Target: a linear thermal expansion coefficient at 300 K of 11.4 ×10⁻⁶/K ± 0.3 ×10⁻⁶/K for ScRu (CsCl type). Runs with PBEsol in VASP vary the share of Ru replaced by Cu until the target is met. Runs are possible only at 0, 25, 50, 75 and 100 %.

At 100 %, the first result is 13.5 ×10⁻⁶/K. The first run sits at an end of the available range, and its value is too high. This leaves settings on one side only. The next run uses 50 % and gives 10.5 ×10⁻⁶/K. A straight line through the last two results puts the target at roughly 65 %. At 75 %, the nearest setting available, the value is 12.2 ×10⁻⁶/K. The target, 11.4 ×10⁻⁶/K, falls between two neighbouring settings, 50 % and 75 %. Neither result lies within the tolerance, so no setting fits. 75 % comes nearest with 12.2 ×10⁻⁶/K. By linear interpolation, the target corresponds to about 63 %.

The following table gives every run, in the order it was made.

```
share replaced (%)  linear thermal expansion at 300 K (×10⁻⁶/K)
100                                                        13.5
50                                                         10.5
75                                                         12.2
```